Adjusting the biaxial strain in the (0001) plane to obtain the required volume per atom in In4Se3S (P3m1)

This section determines, by PBE+D3(BJ) calculations in VASP, the biaxial strain in the (0001) plane that brings the volume per atom of In4Se3S (P3m1) to 29.28 Å³ with a tolerance of 0.08 Å³. The available runs are restricted to -2.4, -1.2, 0, +1.2 and +2.4 %.

At 0 %, the starting point, the result is 28.53 Å³. The value so far is too low. Since stretching a crystal usually gives it more volume, the next setting lies on the side this indicates, and +2.4 % gives 29.26 Å³. This falls within tolerance, so the search is complete after two runs.